This section records a search for the biaxial strain in the (10-10) plane at which the volume per atom of BaMgC2O6 (R-3m) equals 12.34 Å³ to within 0.02 Å³. All runs used PET-OMAD-S in UPET. The answer has to come from runs at 0, +0.75, +1.5 and +2.25 %, as I cannot run at any other setting.

My first run was at 0 %, and the result is 12.08 Å³.

The current value is too low. From physics, stretching a crystal usually gives it more volume. The next setting is therefore +1.5 %, and there the value is 12.33 Å³. This is within the tolerance, so I ended the search here.